**Screening crystals that contain silicon for a given density**

Among 10 crystals that contain silicon, the search looks for a density of 8.24 g/cm³, allowing 0.20 g/cm³. Each candidate is calculated separately with LDA in Quantum ESPRESSO.

The following table gives the mean atomic mass of each candidate, known before the search.

| candidate | structure | mean atomic mass (u) |
|---|---|---|
| ScHfCo4Si4 | Cmmm | 57.15 |
| SiO2 | fluorite | 20.03 |
| WSi2 | P6_222 | 80.00 |
| GeSiC2 | P-6m2 | 31.18 |
| TiTaSi2Ge2 | F222 | 71.71 |
| Si5GeN8 | Pm | 23.22 |
| ZrSiO4 | F-43m | 30.55 |
| NiPdSi2 | Pmn2_1 | 55.32 |
| SiGeSn2 | P-4m2 | 84.53 |
| Si4Ge3Sn | Pmm2 | 56.12 |

Earlier results for crystals that contain silicon show that those with a higher mean atomic mass mostly have a higher density. This guides the choice of candidates.

1. Run 1: NiPdSi2, with a density of 7.09 g/cm³.
2. Since the value is below the target, the search moves to a higher mean atomic mass. TiTaSi2Ge2, at 71.71 u, yields 8.22 g/cm³.

With this result inside the tolerance, the crystal is identified and the search is complete after two runs.